The target is a net spin moment per atom of 0.65 μB, within 0.06 μB, among 11 films with (001) faces. Each candidate's net spin moment per atom is calculated in turn with LDA in FLEUR MaX-R8.1. These values rest on structures relaxed with PBEsol.

The density of states near the Fermi level for each candidate, from earlier calculations:

| candidate | crystal structure | film | DOS within 0.2 eV of the Fermi level (states/eV per atom) |
|---|---|---|---|
| FeB(001) | Cmcm | 8.9 Å | 0.8 |
| Fe3CoNi(001) | – | 13 Å, Co at the surface | 1.3 |
| MnAlGe(001) | P4/nmm | 11.7 Å | 0.7 |
| Co2Ni3(001) | Immm | 18.4 Å | 1.3 |
| FeCo2(001) | I4/mmm | 10.6 Å | 1.6 |
| Co5Ni(001) | P2/m | 18.0 Å | 1.2 |
| Fe3NiPt(001) | – | 13 Å, Pt at the surface | 1.2 |
| Fe2CoO3(001) | – | 13 Å, Fe at the surface | 0.9 |
| Ga2Fe5B3(001) | – | 7 Å, Ga at the surface | 0.8 |
| HoN(001) | rock salt | 4.8 Å | 7.5 |
| Fe3Co2(001) | I4/mmm | 14.1 Å | 1.0 |

Earlier results for films with (001) faces show that those with a higher density of states near the Fermi level mostly have a larger net spin moment per atom. I used this to choose the candidates.

I started with HoN(001). Its net spin moment per atom comes out as 1.99 μB.

The value is too high, so a lower density of states near the Fermi level is needed. FeCo2(001), at 1.6 states/eV per atom, gives 1.85 μB.

Since the value is too high, the next choice is MnAlGe(001), whose density of states near the Fermi level is lower at 0.7 states/eV per atom. The result is 0.63 μB.

That meets the target of 0.65 μB, and the search stops after three runs.